The task is to find the biaxial strain in the (001) plane at which B3AsN2 (I-4m2) has a mean nearest-neighbour distance of 1.6907 Å, within 0.0020 Å. For this, calculations are made with PBEsol in VASP 6.6.1. The choice of settings is limited, since a run can be set up only at -1.6, -0.8, 0, +0.8 and +1.6 %.

A value of 1.6990 Å is found in the first run, which is made at 0 %. A value that is too high has been obtained. As stretching a crystal usually moves its atoms apart, the next run is made at −1.6 %. This run yields 1.6832 Å.

A linear estimate from the last two runs puts the target at about −0.84 %. Since the nearest setting that can be used is −0.8 %, the next run is made there. It gives 1.6911 Å. This is within the tolerance, so the search is complete.